Here is the question. At which share of Nb replaced by W does the density of states near the Fermi level of NbO (Pm-3m) reach 0.240 states/eV per atom, within 0.004 states/eV per atom? We answer it with HISS calculations in the unnamed code. There are runs at 0, 4.17, 8.33 and 16.67 %. Those are the only settings we can use.

We start at 16.67 %. The result is 0.290 states/eV per atom.

With the extreme setting yielding an excessive value in the first run, the remaining candidates all lie on a single side. The subsequent calculation at 4.17 % returns 0.238 states/eV per atom.

This is close enough to 0.240 states/eV per atom. We are done, after two runs.